Finding the biaxial strain in the (100) plane that gives Hf2TiNbN4 (Pmmm) a chosen mean nearest-neighbour distance

The task is to find the biaxial strain in the (100) plane at which Hf2TiNbN4 (Pmmm) has a mean nearest-neighbour distance of 2.192 Å, within 0.002 Å, using PBEsol in Quantum ESPRESSO. The choice is limited to -2, -1, 0, +1 and +2 %, since runs are possible only there.

At 0 %, the first run gives 2.183 Å. +1 % comes next and gives 2.188 Å. It was chosen because the value so far is too low and stretching a crystal usually moves its atoms apart.

Through the last two results, a straight line meets the target at about +1.8 %, so the next run is at +2 %. It gives 2.193 Å. The search therefore ends, since the result is within the tolerance.

The following table gives every run in the sequence in which it was carried out.

\begin{tabular}{lr}
\hline
strain (\%) & mean nearest-neighbour distance (Å) \\
\hline
0 & 2.183 \\
1 & 2.188 \\
2 & 2.193 \\
\hline
\end{tabular}